### Finding the share of Se replaced by Te that gives WSnSe2S2 (P3m1) a chosen lattice parameter c

The question is which share of Se replaced by Te gives WSnSe2S2 (P3m1) a lattice parameter c of 12.6677 Å, with a tolerance of 0.0200 Å. Runs with rVV10 in the unnamed plane-wave code settle it. Our calculations admit no settings other than 0, 25, 50 and 100 %.

The search opens with a run at 25 %. It yields 12.7353 Å. The value exceeds the target, and one point alone gives no direction. We therefore run at 100 % and find 14.9853 Å.

Since the last change leads the wrong way, the next run goes to 0 % on the other side. It yields 12.6803 Å. The result is close enough to the target of 12.6677 Å, so no further run is needed.